Among 10 crystals of space group C2 that contain oxygen, one with a longitudinal speed of sound of 7.2 km/s within 0.2 km/s is sought. PBE calculations in the unnamed plane-wave code treat one candidate at a time.

Known volume per atom of the candidates, from earlier calculations:

```json
[
  {"candidate": "V2MnCdO7", "volume per atom (Å³)": 13.62},
  {"candidate": "ScGaSi2O7", "volume per atom (Å³)": 11.18},
  {"candidate": "ScAlSi2O7", "volume per atom (Å³)": 10.73},
  {"candidate": "Sc4Se2SO3", "volume per atom (Å³)": 16.97},
  {"candidate": "Si2GeSnO8", "volume per atom (Å³)": 16.26},
  {"candidate": "Sc4SeS2O3", "volume per atom (Å³)": 16.54},
  {"candidate": "Sc2TaNbO8", "volume per atom (Å³)": 11.28},
  {"candidate": "LaScSi2O7", "volume per atom (Å³)": 13.06},
  {"candidate": "ScInSi2O7", "volume per atom (Å³)": 12.11},
  {"candidate": "Ti2GeO6", "volume per atom (Å³)": 18.25}
]
```

Within crystals of space group C2 that contain oxygen, earlier data link a larger volume per atom with a lower longitudinal speed of sound in most cases. This guides the choice, and the rule is not applied beyond crystals of space group C2 that contain oxygen.

1. ScAlSi2O7 comes first and gives 8.9 km/s.
2. Above target, so a larger volume per atom is needed. V2MnCdO7, at 13.62 Å³, gives 5.1 km/s.
3. Drawing a straight line through the last two results gives a volume per atom near 12.02 Å³. ScInSi2O7, with 12.11 Å³, is the closest left and gives 7.7 km/s.
4. By linear estimate from the last two results, the target lies near a volume per atom of 12.40 Å³. The closest remaining candidate, LaScSi2O7 at 13.06 Å³, gives 7.1 km/s.

The search stops here, since this crystal meets the target. Total: four runs.